The target is a mean nearest-neighbour distance of 2.730 Å for SrMg2As2 (P-3m1). A deviation of up to 0.001 Å is acceptable. We change the thickness of a film with (10-11) faces and calculate with PBEsol in the unnamed code. Keep in mind that only a few settings are available. They are 6.8, 10.1, 13.5 and 16.9 Å.

Let us start with 6.8 Å. The result is 2.717 Å. A result that is too low at the outermost setting leaves only one direction open. The subsequent run therefore used 10.1 Å, for which the value was 2.730 Å. This value lies within the tolerance. The search ends after two runs.